The task in this exercise is to find the strain along [1-100] under uniaxial stress that brings the density of MoN2 (P6_3/mmc) to 7.33 g/cm³, to within 0.01 g/cm³, using LDA as implemented in SIESTA 5.4.2. Calculations are available only at the following settings: 0, +0.8, +1.6 and +2.4 %.

We begin at 0 % and obtain 7.44 g/cm³. Recall that stretching a crystal usually lowers its density. The value so far being too high, the next run takes +0.8 %, and the result is 7.40 g/cm³.

Fitting a straight line to the last two results puts the target at roughly +2.20 %. Running at +2.4 %, the nearest setting, gives 7.33 g/cm³. This is within the tolerance, so the search ends.